This section identifies which of 14 crystals of space group P4/mmm reaches a mean nearest-neighbour distance of 2.757 Å to within 0.030 Å. Each candidate is calculated in turn with PBEsol in Quantum ESPRESSO. The candidates and their known mean atomic mass are as follows.

| candidate | mean atomic mass (u) |
|---|---|
| TiGaN2 | 36.40 |
| Al5Pt | 55.00 |
| Al2CuIrRu2 | 85.31 |
| KNaF2 | 25.02 |
| BaSrTi2O6 | 41.67 |
| TiAl2Ni | 40.13 |
| Nb3SnPb2O9 | 63.72 |
| Rb2KAuO | 84.60 |
| AlNi6Pt | 71.78 |
| SrMnCO2 | 37.31 |
| Ba2YBiO6 | 66.85 |
| HfTi2PbO6 | 57.74 |
| Ca2TiNiO6 | 28.27 |
| CrCuTe2 | 92.69 |

Earlier results for crystals of space group P4/mmm show that those with a higher mean atomic mass mostly have a larger mean nearest-neighbour distance. This guides the choice of candidates.

As the first candidate, TiAl2Ni has a mean nearest-neighbour distance of 2.558 Å. Since the result falls short of the target, the next candidate has a higher mean atomic mass. This is Al5Pt (55.00 u), which gives 2.748 Å. This crystal is therefore the one sought, found after two runs.